Which of 12 crystals that contain molybdenum has a maximum zone-centre phonon frequency without LO shift of 532 cm⁻¹, to within 20 cm⁻¹? To answer this, the maximum zone-centre phonon frequency without LO shift is calculated candidate by candidate with PET-OMat-S, using UPET.

The starting point is the volume per atom of the candidates, taken from earlier calculations and given in the following table.

```json
[
  {"candidate": "Hf3Ga3Mo2", "structure": "P6_3/mcm", "volume per atom (Å³)": 17.663},
  {"candidate": "TaNbMo2", "structure": "Imm2", "volume per atom (Å³)": 16.921},
  {"candidate": "CrMo3N4", "structure": "P2/m", "volume per atom (Å³)": 9.639},
  {"candidate": "TaMo", "structure": "CsCl type", "volume per atom (Å³)": 16.846},
  {"candidate": "WMoN2", "structure": "P4/mmm", "volume per atom (Å³)": 10.345},
  {"candidate": "TiMo2CN2", "structure": "P-3m1", "volume per atom (Å³)": 9.997},
  {"candidate": "TaWMo2P4", "structure": "Amm2", "volume per atom (Å³)": 14.887},
  {"candidate": "W3MoO12", "structure": "R-3", "volume per atom (Å³)": 14.232},
  {"candidate": "TiPt4Mo", "structure": "F-43m", "volume per atom (Å³)": 16.557},
  {"candidate": "MoO3", "structure": "ReO3 type", "volume per atom (Å³)": 13.879},
  {"candidate": "NbMoSi4", "structure": "Cmmm", "volume per atom (Å³)": 14.182},
  {"candidate": "Ta2WMo3C6", "structure": "Cm", "volume per atom (Å³)": 10.773}
]
```

In earlier results for crystals that contain molybdenum, those with a larger volume per atom have mostly shown a lower maximum zone-centre phonon frequency without LO shift, and the selection of candidates relies on this.

For CrMo3N4, with which the search opens, the result is 619 cm⁻¹.

Because the last result is too high, we move to Ta2WMo3C6, whose volume per atom of 10.773 Å³ is larger. The calculation yields 679 cm⁻¹.

Contrary to the guiding rule, Ta2WMo3C6 moved the result away from the target, indicating that more than the volume per atom is involved. We continue with the remaining candidates. Since the result lies above the target, we turn to a crystal with a larger volume per atom, namely MoO3 at 13.879 Å³. It gives 522 cm⁻¹.

With this value inside the tolerance, the crystal sought has been found, and the search ends after three runs.